Using PBEsol in VASP, we search for the strain along [100] under uniaxial stress at which the volume per atom of LaScTa2O8 (Cm) equals 13.36 Å³ within 0.02 Å³. Keep in mind that runs exist for -2, -1, 0, +1 and +2 % only.

At 0 %, the first calculation gives 13.28 Å³.

We move to +1 %, since the value so far is too low and stretching a crystal usually gives it more volume. This run gives 13.37 Å³.

That meets the target of 13.36 Å³ within the tolerance, and the search ends.

By interpolation, the setting for exactly 13.36 Å³ is about +0.89 %.